## Screening crystals of space group R3 for a given volume per atom

Which of 14 crystals of space group R3 has a volume per atom of 38.7 Å³, within 1.0 Å³? We answer this by calculating the volume per atom of one candidate after another with PET-OMat-S+D3(BJ) in UPET. The mean atomic mass, known beforehand for all candidates, is given in the table below.

| candidate | mean atomic mass (u) |
|---|---|
| TiPbI6 | 127 |
| Sr2CaGa3Sn3H3 | 65 |
| Sr2CaGa3Si3H3 | 43 |
| ScGaIn2O6 | 44 |
| Co4SbAs3S4 | 59 |
| ZrZnI6 | 115 |
| AlGa3S6 | 43 |
| AlGa4InAs6 | 73 |
| Sr2CaGa3Ge3H3 | 54 |
| Li2TaSbO6 | 41 |
| Sn3Se4S2 | 82 |
| ScGa2InO6 | 40 |
| Sn3Se5S | 87 |
| Sn3SeS5 | 66 |

Earlier results for crystals of space group R3 link a higher mean atomic mass to a larger volume per atom in most cases, and the candidates are chosen accordingly.

AlGa4InAs6 is calculated first and gives a volume per atom of 23.8 Å³.

The value is too low. We therefore turn to ZrZnI6, whose mean atomic mass is higher at 115 u, and obtain 36.4 Å³.

Drawing a straight line through the last two points gives a mean atomic mass of about 123 u for the target. TiPbI6, with 127 u, is the nearest of those left and gives 38.7 Å³.

With a result matching 38.7 Å³, this crystal is the one sought, identified after three runs.